Screening crystals that contain molybdenum for a given volume per atom

This entry searches 15 crystals that contain molybdenum for one with a volume per atom of 15.9 Å³, within 0.2 Å³. Candidates are calculated one by one with r2SCAN in VASP.

Known mean atomic mass for each candidate:

```
candidate    structure  mean atomic mass (u)
NiPt4Mo2Si5         Pm                    98
AlMo4C3       P6_3/mmc                    56
Nb3MoO8           Cmmm                    42
MoSO6           P4/mbm                    28
W3Mo2             C2/m                   149
Nb2MoN3          P-6m2                    54
AlW2Mo3             Pm                   114
Zr2WMoN4         P-6m2                    65
W2MoO9           P-3m1                    51
V2WMoSi8          Cmm2                    51
MoSi7C8            R3m                    24
TaVMoC2            R3m                    70
Ta2MoC3          P-3m1                    82
W2MoSe9           Cmmm                    98
ZrIr2MoSi2      Pmn2_1                   105
```

Among crystals that contain molybdenum, those with a higher mean atomic mass mostly have a larger volume per atom. The search uses this.

The search starts with AlW2Mo3. The result is 15.6 Å³. Below the target. A higher mean atomic mass is needed, so W3Mo2 comes next, with 149 u. Its result is 15.9 Å³. This crystal meets the target. Done.